So here's the problem: of 11 crystals that contain zirconium, which one has a Young's modulus of 248.5 GPa, to within 8.0 GPa? We'll compute the Young's modulus one candidate at a time, with MACE-MPA-0+D3(BJ) in MACE 0.3.16.

We can start from what earlier calculations tell us, namely the mean nearest-neighbour distance of each candidate:

| candidate | structure | mean nearest-neighbour distance (Å) |
|---|---|---|
| Ba3Zr2SnO9 | P4/mmm | 2.27 |
| ZrHfTi2Se8 | Pm | 2.62 |
| ZrSn3Se8 | P-3m1 | 2.71 |
| ZrHfGe2O8 | Cmm2 | 1.94 |
| ZrHfBr8 | P2 | 2.55 |
| ZrTiPb2O6 | Fm-3m | 2.16 |
| Zr2Hf3S10 | C2/m | 2.54 |
| Y2MgZrO6 | P2_1/c | 2.11 |
| Ba3ZrSn2O9 | Cmmm | 2.25 |
| Zr3GeO8 | Cmmm | 2.00 |
| Ba2SrZrTi2O9 | P-3m1 | 2.16 |

So for crystals that contain zirconium, the earlier results suggest a rule: when the mean nearest-neighbour distance is larger, the Young's modulus is mostly lower. We use that to pick candidates.

So we try Ba3Zr2SnO9 first, and the Young's modulus is 217.9 GPa. The result is below the target, so we pick a crystal with a smaller mean nearest-neighbour distance, namely ZrTiPb2O6 at 2.16 Å, and get 58.2 GPa. Against what the rule of thumb suggests, ZrTiPb2O6 takes us further from the target, which shows the mean nearest-neighbour distance isn't the whole story. Since that's too low, we look for a smaller mean nearest-neighbour distance. For ZrHfGe2O8 the mean nearest-neighbour distance is 1.94 Å, and the result is 247.3 GPa. That meets the target of 248.5 GPa within the tolerance, so this crystal is the answer. The search took three runs.